# Young's modulus of Hg4Te3S (Pmm2) as a function of share of Hg replaced by Zn

Sought: the share of Hg replaced by Zn that gives Hg4Te3S (Pmm2) a Young's modulus of 57.0 GPa, within 0.8 GPa. All runs were made with Stillinger-Weber in LAMMPS. No settings other than 0, 25, 50 and 75 % were considered in the calculations.

The search is started at 25 %, where 45.6 GPa is obtained.

As the value is too low and a single run gives no direction, a further run at 50 % is required. It gives 51.1 GPa.

A linear estimate through the last two results gives about 77 %. The closest available setting, 75 %, is used next and yields 56.7 GPa.

This value lies within the tolerance, so the search was concluded after three runs.